## Searching crystals of four elements for a chosen effective electron mass

We had 14 crystals of four elements and wanted one with an effective electron mass of 0.400 mₑ, give or take 0.030 mₑ. Each candidate took its own WC calculation in GPAW, one after the other. The geometries came from an earlier relaxation with PBE. Here is the band gap for each candidate, as known from earlier calculations.

| candidate | structure | band gap (eV) |
|---|---|---|
| Al2GaInS6 | R3 | 1.34 |
| ZnCd4HgS6 | Cm | 0.65 |
| HgSbAsO6 | P312 | 0.46 |
| AlGaIn6P8 | P1 | 0.65 |
| ZnAg2SiSe4 | P1 | 0.38 |
| AlGa2InP4 | Cm | 1.15 |
| BiSbTe2Se | Cm | 0.33 |
| TiTl2CdTe4 | I-42m | 0.93 |
| ZrSi2GeO8 | P2/m | 1.39 |
| HfSi2GeO8 | P2/m | 1.84 |
| HfAl2GeO6 | P4/mmm | 1.98 |
| Ca2ZrHfO6 | P4mm | 3.47 |
| LaLuAl2O6 | I-42m | 3.82 |
| KV2SbO8 | R-3 | 2.52 |

For crystals of four elements, earlier results suggested that when the band gap was larger, the effective electron mass was mostly larger too. That steered the choice.

1. The first candidate was LaLuAl2O6, and its effective electron mass came out as 0.749 mₑ.
2. With the result above the target, we chose Ca2ZrHfO6, which had a smaller band gap at 3.47 eV, and got 0.657 mₑ.
3. The linear estimate from the last two results gave a band gap of about 2.49 eV for the target. Nearest among the rest was KV2SbO8, at 2.52 eV, with a result of 3.025 mₑ.
4. For KV2SbO8 the value went the wrong way, which showed that band gap did not tell the whole story. The search continued. To bring the value down, the next pick had a smaller band gap. It was BiSbTe2Se, whose band gap was 0.33 eV, and the result was 0.107 mₑ.
5. Going by a straight line through the two latest results, we wanted a band gap near 0.55 eV. That pointed to HgSbAsO6, with 0.46 eV, which gave 0.166 mₑ.
6. It was too low, so we went for a crystal with a larger band gap. That was TiTl2CdTe4, at 0.93 eV, and it came out at 0.397 mₑ.

That result met the target, and we were done after six runs.